Adjustment of biaxial strain in the (0001) plane for a prescribed band gap of SiC3 (R3m)

The biaxial strain in the (0001) plane at which the band gap of SiC3 (R3m) comes to 1.370 eV, within 0.020 eV, is sought. Calculations were performed with PBEsol in GPAW. No settings other than -0.75, 0, +0.75 and +1.5 % were considered in the calculations.

At 0 %, the first run yields 1.263 eV. The result lies below the target. To find the direction, a second run is performed at +0.75 %, which yields 1.369 eV. The deviation from the target is within the tolerance. The search was therefore closed.